### Finding a target minimum direct gap for SiSn3O8 (P2/m) by varying the pressure

Our question is simple to state: what pressure brings the minimum direct gap of SiSn3O8 (P2/m) to 2.211 eV, to within 0.050 eV? Calculations with LDA in GPAW will tell us. The structures used here were relaxed beforehand with r2SCAN, another method. Runs are available at 0, 5, 10 and 20 GPa and at no other settings.

The first run, at 0 GPa, gives 1.167 eV. The value from the first run, made at the end of the range, is too low. The remaining settings all lie on one side, so 10 GPa comes next. It yields 1.644 eV. Drawing a straight line through the last two results, we expect the target near 21.9 GPa. We run at 20 GPa, the closest setting we can use, and get 2.204 eV. We are now close enough to the target of 2.211 eV, and the search is complete after three runs.